We search 10 crystals that contain bismuth for a crystal with a formation energy of -0.822 eV/atom, accepting deviations up to 0.030 eV/atom. Each candidate is calculated separately with PET-MAD-S 1.6+D3(BJ) in UPET.

Already available for every candidate is the mean atomic mass, listed in the following table.

```
candidate      structure  mean atomic mass (u)
Bi4Sb2Te9             Cm                148.52
BiSbTe3           P2_1/m                142.71
Bi2Sb2Te5S          C2/m                133.15
BiSbTe3              R3m                142.71
BiSbSe3              R3m                113.53
Li3BiSe3             R3c                 66.67
Li3BiTe3             R3c                 87.51
Bi3Te2Se            P3m1                160.19
Bi2Sb2TeSe3S2         Cm                109.01
Li3BiS3              R3c                 46.57
```

The choice of candidate follows a trend seen in earlier results for crystals that contain bismuth: where the mean atomic mass is higher, the formation energy is mostly higher as well.

The search starts with Li3BiS3, whose formation energy is calculated to be -1.185 eV/atom.

Since the result lies below the target, we turn to a crystal with a higher mean atomic mass, namely Li3BiTe3 at 87.51 u. It gives -0.812 eV/atom.

That agrees with the target of -0.822 eV/atom closely enough, so this is the crystal in question, and the search stops.